## Finding the pressure at which InF3 (R-3c) reaches a target volume per atom

The volume per atom of InF3 (R-3c) is to be brought to 11.57 Å³, within 0.10 Å³. The required pressure is found by runs with PET-MAD-S 1.6, done in UPET. Runs are possible only at 0, 5, 10 and 15 GPa.

At 5 GPa, a first value of 12.90 Å³ is obtained.

15 GPa is chosen next. The reason is that the current value is too high and pressure lowers the volume per atom. The run at 15 GPa gives 11.64 Å³.

The result is close enough to 11.57 Å³, and the search is complete.